At which thickness of a film with (110) faces does the work function of TiRu (CsCl type) come to 4.455 eV, within 0.008 eV? We answer this with LDA calculations in SIESTA. Only the settings 6.4, 8.6, 10.7 and 12.8 Å are available for runs.

Starting at 10.7 Å gives 4.395 eV.
The value is too low, but a single run cannot tell which way to move. At 8.6 Å we get 4.450 eV.
That lies within tolerance of the target of 4.455 eV. The search ends after two runs.